For SnAs (rock salt), the pressure giving a mean nearest-neighbour distance of 2.8375 Å within 0.0030 Å is sought by calculation (r2SCAN, the unnamed code). Available settings for the runs: 0, 1.5, 3 and 4.5 GPa. No other values can be run.

Initial setting 0 GPa. Result: 2.8751 Å. The value is too high. Pressure usually brings the atoms closer together, so the search moves to 3 GPa, which gives 2.8389 Å. That meets the target 2.8375 Å within tolerance. Search stopped after two runs.